This search goes through 14 crystals of two elements to find one with a minimum direct gap of 1.1 eV within 0.1 eV. Candidates are calculated one by one using LDA in GPAW 26.7.0.

Here are the volumes per atom of the candidates, all from earlier calculations.

| candidate | structure | volume per atom (Å³) |
|---|---|---|
| PbF2 | fluorite | 16.258 |
| InN | rock salt | 12.148 |
| Sr2Si | antifluorite | 34.635 |
| Ba3Sn2 | P4_32_12 | 36.764 |
| GaP | R-3m | 20.082 |
| SiSe2 | CdI2 type | 20.544 |
| BN | P-6m2 | 8.603 |
| CeO2 | fluorite | 12.872 |
| Ga2O3 | C2/m | 10.600 |
| BeSe | P-3m1 | 17.472 |
| La2O3 | P-3m1 | 15.583 |
| FeP2 | Pnnm | 12.117 |
| K2Se3 | Cmc2_1 | 27.021 |
| SnS2 | I-42d | 24.955 |

The choice is guided by what earlier results show for crystals of two elements: where the volume per atom is larger, the minimum direct gap is mostly smaller.

1. Our first candidate, Ga2O3, gives a minimum direct gap of 2.1 eV.
2. The value is above the target, so we go to a larger volume per atom. La2O3, with 15.583 Å³, gives 3.8 eV.
3. The result for La2O3 breaks the rule of thumb, a reminder that the volume per atom is not the only factor. The search continues. We are above the target. The next crystal, Sr2Si, has a larger volume per atom (34.635 Å³) and gives 0.2 eV.
4. A straight line through the last two results puts the target at a volume per atom of about 29.872 Å³. Among the remaining candidates, K2Se3 comes nearest (27.021 Å³), and it gives 0.7 eV.
5. From a straight line through the last two results, the target should sit at a volume per atom of about 20.930 Å³. SiSe2, with 20.544 Å³, is the nearest remaining candidate and gives 1.1 eV.

This crystal meets the target of 1.1 eV within the tolerance, so we stop after five runs.